## Search for a given ionisation energy among films that contain oxygen

The aim is to identify, among 12 films that contain oxygen, a crystal whose ionisation energy is 8.00 eV within 0.10 eV. Calculations with PBEsol+D3(BJ) in GPAW 26.7.0 are performed on one candidate at a time. The atomic positions and cell shapes were taken from earlier relaxations carried out with PBEsol.

The band gaps of the candidates are known from previous calculations and are given below.

| candidate | crystal structure | film | band gap (eV) |
|---|---|---|---|
| SnSiO4(100) | Pmn2_1 | 7.4 Å | 0.59 |
| ZnSiO3(100) | C2/m | 11.8 Å | 1.52 |
| Ga3InO6(100) | – | 12 Å, In at the surface | 2.13 |
| Cd2As2SO6(110) | – | 11 Å, S at the surface | 1.82 |
| Be3Te2O(110) | – | 12 Å, O at the surface | 0.68 |
| AlGaO3(11-20) | R3c | 9.8 Å | 2.29 |
| AlGa3O6(100) | – | 12 Å, Al at the surface | 2.56 |
| Cd2As2O7(110) | – | 11 Å, O at the surface | 1.89 |
| Sr2InPO6(110) | Fm-3m | 10.9 Å | 0.28 |
| GaInO3(10-10) | P6_3/mmc | 11.5 Å | 0.98 |
| GeO2(100) | P4_12_12 | 5.0 Å | 3.59 |
| In2O3(0001) | R-3c | 4.9 Å | 1.22 |

Prior results for films that contain oxygen suggest that the ionisation energy is mostly higher where the band gap is larger, and the search makes use of this relation. The initial candidate, In2O3(0001), gives a value of 5.65 eV. Because this value is below the target, the next calculation concerns GeO2(100), whose band gap is larger, at 3.59 eV. It returns 8.42 eV. Since the value exceeds the target, the search turns to a crystal with a smaller band gap, namely AlGa3O6(100) (2.56 eV). The result is 6.80 eV. The search ended without a match. The results obtained and the rule that guided the search indicate that the sought crystal would have a band gap between 2.56 eV and 3.59 eV, yet none of the remaining candidates falls within that range. The closest result was that of GeO2(100), at 8.42 eV.